Question: at which strain along [0001] under uniaxial stress does the density of Sc3InN4 (R-3m) reach 5.550 g/cm³, within 0.010 g/cm³? Calculations with PET-MAD-S 1.6 in UPET 0.3.1 are used to answer it. Only the following settings can be checked: -4.5, -3, -1.5 and 0 %.

Starting at 0 % yields 5.481 g/cm³. Current result: too low. It is known that stretching a crystal usually lowers its density. That points to -3 %, which gives 5.583 g/cm³.

On a linear estimate the target lies at about -2.0 %. Running at the nearest available setting, -1.5 %, yields 5.532 g/cm³. Result of the search: no setting found. The target, 5.550 g/cm³, falls between the values for the neighbouring settings -3 % and -1.5 %, and neither is close enough. -1.5 % is nearer, at 5.532 g/cm³. Interpolating linearly, the target would be reached at about -2.0 %.